Question: which of 11 crystals of space group P3m1 reaches a Fermi velocity of 2.8 ×10⁵ m/s, within 0.2 ×10⁵ m/s? I answer it one calculation at a time, with PW91 in GPAW 26.7.0.

I already have the mean atomic mass for each candidate. It is listed here:

| candidate | mean atomic mass (u) |
|---|---|
| Cr2SeS | 54 |
| Mn2SeS | 55 |
| ZrHfCN | 74 |
| AuPdSnSb | 136 |
| InAgAuSb | 135 |
| NbWMo | 124 |
| InCuAuSb | 124 |
| CuAgPt | 122 |
| GaAuAsP | 93 |
| AgPdSnSb | 114 |
| CuAuSnBi | 147 |

Among crystals of space group P3m1, a higher mean atomic mass has mostly gone with a higher Fermi velocity in earlier results. This guides my choice.

1. I begin with InCuAuSb and get a Fermi velocity of 9.6 ×10⁵ m/s.
2. Too high. Moving to a lower mean atomic mass, the next choice is Cr2SeS (54 u), which yields 2.9 ×10⁵ m/s.

This crystal fits, which ends the search.